The task is to find the strain along [001] under uniaxial stress that brings the minimum direct gap of HfTiO4 (Pc) to 3.417 eV, within 0.006 eV. Each run is a calculation with PBEsol in VASP. Runs are possible only at the settings -1.5, -0.75, 0, +0.75 and +1.5 %.

We begin at 0 %. The result is 3.364 eV. We are below the target. To find the direction, we make a second run at +1.5 %. It yields 3.294 eV. That step was in the wrong direction. We turn around and run at -0.75 %. It yields 3.398 eV. We draw a straight line through the last two results. It meets the target near -1.16 %. We run at -1.5 %, the closest setting, and get 3.421 eV. The result agrees with the target 3.417 eV within the tolerance. We stop after four runs.